**Adjusting share of Sb replaced by Bi to set the volume per atom of Cs3Sb (Fm-3m)**

The question was at which share of Sb replaced by Bi the volume per atom of Cs3Sb (Fm-3m) reached 53.115 Å³, within 0.100 Å³. It was answered with PBE calculations in VASP. Runs were available for 0, 25, 50, 75 and 100 %, and only for these.

A first run was made at 0 %. It gave 51.097 Å³. With the first run at the end of the range and its value too low, only one direction was left to search. The run at 50 % followed and returned 52.469 Å³. From the last two runs, a linear estimate placed the target near 74 %. Since 75 % was the closest available setting, it was used, giving 53.173 Å³. This was within the tolerance, and the search ended after three runs.